The question: at which share of Hg replaced by Cd does the longitudinal speed of sound of HgSe (zinc blende) reach 3.60 km/s, within 0.03 km/s? Calculations with PBEsol in Quantum ESPRESSO answer it. Runs are available only at 0, 25, 50, 75 and 100 %.

We begin at 0 %. The result is 2.96 km/s. The search starts at the edge of the range of settings. That first value is already too low. So every remaining candidate lies on one side. Next comes 25 %. The result is 3.08 km/s. The last step helped but fell short. Going on to 50 % gives 3.22 km/s.

We moved in the right direction, but too little. The next setting, 75 %, goes further. The result is 3.38 km/s. The last step went the right way but not far enough. So the next run is at 100 %, further on. It gives 3.59 km/s. This falls within the tolerance. No further runs are needed.